For Si3Sn (Fmm2), the biaxial strain in the (010) plane is to be found at which the strain normal to the plane comes to 0.83 %, with a tolerance of 0.20 %. The runs are done with GFN1-xTB in tblite 0.8.0. The runs are restricted to -1.5, -0.75, +0.75 and +1.5 %.

First, +0.75 % is tried. This gives -0.83 %.

It is known that a crystal that is stretched in a plane usually gets thinner across it. With the current value too low, the search was therefore moved to -1.5 %, which gave 1.72 %.

Linear estimation from the last two runs points to about -0.71 %, so -0.75 % is used as the nearest setting. This yields 0.86 %.

With this, the target of 0.83 % is met within the tolerance, and the search is ended.